### Searching gold-doped crystals for a target substitution energy

The question is which of 11 gold-doped crystals has a substitution energy of 1.573 eV, within 0.070 eV. We calculate the substitution energy for one candidate at a time, with PBE in VASP.

Previous calculations provide the distance to the site's neighbours of all candidates, and we summarise them in the table that follows.

| candidate | crystal structure | defect | mean distance to neighbours (Å) |
|---|---|---|---|
| Fe7Co | Im-3m | Au-doped, cell of 32 atoms | 2.58 |
| CoNiSi4 | R-3m | Au-doped, cell of 24 atoms | 2.52 |
| VInCd2As4 | I-4 | Au-doped, cell of 32 atoms | 2.58 |
| MgZnCd2Te4 | I-4 | Au-doped, cell of 32 atoms | 2.78 |
| ZnF2 | rutile | Au-doped, cell of 24 atoms | 2.28 |
| ZrRuP | P-62m | Au-doped, cell of 27 atoms | 2.84 |
| NiPdSi2 | P2_1/m | Au-doped, cell of 32 atoms | 2.69 |
| SrPt2 | cubic Laves | Au-doped, cell of 24 atoms | 2.82 |
| PdPt3Si4 | Pm | Au-doped, cell of 32 atoms | 2.74 |
| PtSb | NiAs type | Au-doped, cell of 32 atoms | 2.86 |
| LaAgPbSb | P4/nmm | Au-doped, cell of 32 atoms | 3.24 |

Among gold-doped crystals, a larger distance to the site's neighbours mostly goes with a lower substitution energy, as earlier results show. We use this to choose which candidate to calculate. For Au-doped MgZnCd2Te4, the first candidate, the substitution energy is 1.464 eV. We are below the target and go to a smaller distance to the site's neighbours: the calculation for Au-doped PdPt3Si4, with a distance to the site's neighbours of 2.74 Å, yields 1.612 eV. Hence this crystal is the one we set out to find, and the search ends.